At which thickness of a film with (110) faces does the minimum direct gap of MgZnO2 (P4/mmm) reach 2.887 eV, within 0.005 eV? You answer this with LDA calculations in VASP 6.6.1. For this task, you pick your runs from 6.3, 8.4, 10.5 and 12.6 Å and from nothing else.

At 6.3 Å, the first calculation yields 2.806 eV.

Since the first run sits at an end of the available range and falls short of the target, the search continues on the one side that is left. The next run uses 10.5 Å and gives 2.884 eV.

This lies within the tolerance, so the search stops.